At which biaxial strain in the (001) plane does the in-plane stress of FeNi3Pt2 (P4/mmm) attain 2.108 GPa, within a tolerance of 0.500 GPa? This question is addressed by PBEsol calculations in VASP 6.6.1. The set of settings at which runs were possible comprises -2, -1, +1 and +2 % and no others.

The first run, at -1 %, gives -3.066 GPa. The current value is too low. As more stretching needs more tensile stress, the appropriate next setting is +1 %, for which the calculation returned 2.339 GPa. This falls within the tolerance, and the search is accordingly concluded.